Candidates are drawn from 11 crystals that contain sodium, and for each in turn the maximum zone-centre phonon frequency without LO shift is calculated with PBEsol in VASP. The aim is a value of 879.16 cm⁻¹, within 30.00 cm⁻¹.

The following table gives, for each candidate, the volume per atom as found in earlier calculations.

```
candidate,structure,volume per atom (Å³)
NaAg2IBr2,P3m1,25.52
KNaTa2O6,Amm2,12.51
Na3LiS4,P-6m2,20.50
Na2MgGeO4,Pmm2,10.41
KNa2LiO2,I4mm,16.31
KNa2Bi,Heusler,30.11
Na2HgSn,F-43m,23.34
KNaSe,Pnma,27.55
Na6CdBr8,Fm-3m,27.47
CsNaMnH6,F-43m,15.77
NaCdCuTe2,P-4m2,27.59
```

In earlier results for crystals that contain sodium, those with a larger volume per atom have mostly shown a lower maximum zone-centre phonon frequency without LO shift. The search makes use of this. The first candidate is NaCdCuTe2, with a maximum zone-centre phonon frequency without LO shift of 235.63 cm⁻¹. With the result below the target, KNa2LiO2 follows, having a volume per atom of 16.31 Å³, which is smaller. Its result is 853.81 cm⁻¹. That result is within the tolerance, and this crystal is therefore the one sought.